## Finding the biaxial strain in the (001) plane at which Si6SnC7 (I-4m2) reaches a target minimum direct gap

Which biaxial strain in the (001) plane gives Si6SnC7 (I-4m2) a minimum direct gap of 1.95 eV, within 0.01 eV? Runs with GFN1-xTB in tblite are carried out until this is settled. The calculations use structures that had previously been relaxed with PBE. Each run must use one of the following settings: -2, -1, 0, +1 and +2 %.

Starting at 0 %, the value comes out as 2.01 eV.

The result exceeds the target. With only one run, the direction is not yet known, so +1 % is tried next, giving 1.98 eV.

From the last two runs, a linear estimate gives about +2.0 %. The next run is made at +2 %, the setting closest to it, with the result 1.95 eV.

This result lies within the tolerance of the target, and the search ends here.

The table below lists all runs described above, in the order in which they were carried out.

| strain (%) | minimum direct gap (eV) |
|---|---|
| 0 | 2.01 |
| 1 | 1.98 |
| 2 | 1.95 |